Search over share of Co replaced by Pt for a target density of states near the Fermi level of Co5Ru2Si2Ge2 (P3m1)

The density of states near the Fermi level of Co5Ru2Si2Ge2 (P3m1) was to be brought to 0.623 states/eV per atom, within 0.030 states/eV per atom, by choice of the share of Co replaced by Pt. The runs used PBEsol in GPAW. No runs were possible between or beyond the listed settings, which were 0, 20, 60, 80 and 100 %.

The first run, at 100 %, gave 0.492 states/eV per atom.

After the first run at an extreme setting gave a value that was too low, the search was limited to settings on one side. The result for 80 % was 0.610 states/eV per atom.

The value lay within the tolerance, which ended the search.